### Selecting from crystals that contain silicon by estimated Vickers hardness

The aim is to find, among 11 crystals that contain silicon, one with an estimated Vickers hardness of 28.0 GPa (tolerance 0.7 GPa). Each candidate is calculated in turn with PBE in Quantum ESPRESSO 7.5. The formation energy of each candidate is known from earlier calculations and listed below.

| candidate | structure | formation energy (eV/atom) |
|---|---|---|
| SiSn | P-6m2 | 0.146 |
| Si7Sn | P-43m | 0.081 |
| Si9Sn | I-4 | 0.045 |
| Si4SnC5 | I-4m2 | 0.012 |
| Si3N4 | I-43d | -0.997 |
| SiGe | zinc blende | 0.027 |
| SiGe3 | P-4m2 | 0.017 |
| Si3Sn5 | P-43m | 0.143 |
| SiC | zinc blende | -0.271 |
| SiGe | P3m1 | 0.023 |
| SiGe | wurtzite | 0.040 |

Among crystals that contain silicon, a higher formation energy has mostly gone with a lower estimated Vickers hardness in earlier results. The choice follows this.

The first candidate is Si7Sn, with an estimated Vickers hardness of 8.1 GPa. Since the value is too low, we pick SiC with its lower formation energy (-0.271 eV/atom) and obtain 28.2 GPa. The target, 28.0 GPa, is met within tolerance, so the search ends with this crystal after two runs.